Finding the biaxial strain in the (111) plane at which SiC (zinc blende) reaches a given mean nearest-neighbour distance

We want to find the biaxial strain in the (111) plane that brings the mean nearest-neighbour distance of SiC (zinc blende) to 1.860 Å, with a tolerance of 0.002 Å, using Tersoff calculations in LAMMPS. We are restricted to the settings -2, -1, 0, +1 and +2 %, and no other runs can be performed.

We begin at +2 % and obtain 1.894 Å. At this stage the value is too high. It is known that stretching a crystal usually moves its atoms apart, and so the setting 0 % should bring the value closer to the target. The run gives 1.888 Å. The value moved the right way, though not far enough. A run further on, at −1 %, gives 1.874 Å. If the last two results are joined by a straight line, the target falls at about −2.0 %. We calculate at −2 %, the available setting nearest to it, and get 1.861 Å. This falls within the tolerance, and with it the search ends after four runs in all.

All of the runs described above appear in the following table, kept in their original order.

| strain (%) | mean nearest-neighbour distance (Å) |
|---|---|
| 2 | 1.894 |
| 0 | 1.888 |
| −1 | 1.874 |
| −2 | 1.861 |